For BaAl4 (I4/mmm), which pressure gives a maximum zone-centre phonon frequency without LO shift of 356.22 cm⁻¹? A result within 2.00 cm⁻¹ counts. We find out with PBEsol in VASP 6.6.1. Keep the available settings in mind. They are 0, 2, 4 and 6 GPa, and nothing in between.

The first try is at 0 GPa, and it gives 338.82 cm⁻¹. The first run sat at one end of the settings, and the value was too low. There is nowhere to go but the other way. So the next run uses 4 GPa, which gives 371.96 cm⁻¹. From the last two runs, a linear estimate puts the target at about 2.1 GPa. We take 2 GPa, the closest available. It gives 356.65 cm⁻¹. This is close enough to the target of 356.22 cm⁻¹, and we stop after three runs.

The table below lists all of these runs, in the order they were made.

\begin{tabular}{lr}
\hline
pressure (GPa) & max. phonon at Γ, no LO shift (cm⁻¹) \\
\hline
0 & 338.82 \\
4 & 371.96 \\
2 & 356.65 \\
\hline
\end{tabular}